Which of 12 crystals of space group P4/mmm has an elastic constant C12 of 83.33 GPa within 10.00 GPa? To answer this, candidates were calculated one after another using SevenNet-0 as implemented in SevenNet 0.13.0. The volume per atom of each candidate, as known from earlier calculations, is listed in the table below.

```
candidate  volume per atom (Å³)
SrSnSO2                  17.352
Sr6TeCN2                 26.521
SrCaNb2O6                13.466
TiWC2                    10.311
Ca2FeSbO6                12.487
GePb3Se4                 28.551
MnFeNi6                  11.156
CuRu                     13.189
Mn2FePd9                 15.092
Ni2Cu2N                  10.671
BeNiPt2                  12.779
ZnCdSn2O4                14.337
```

The choice of the next candidate draws on earlier results for crystals of space group P4/mmm, in which a larger volume per atom was mostly accompanied by a lower elastic constant C12. The first calculation, for Ni2Cu2N, yields an elastic constant C12 of 154.26 GPa. As the result exceeds the target, we turned to Mn2FePd9, whose volume per atom is larger (15.092 Å³). The calculated value is 95.60 GPa. A straight line through the last two results puts the target at a volume per atom of about 16.017 Å³. Of the remaining candidates, SrSnSO2 comes closest (17.352 Å³), and it gives 86.30 GPa. This is the crystal sought, identified after three runs.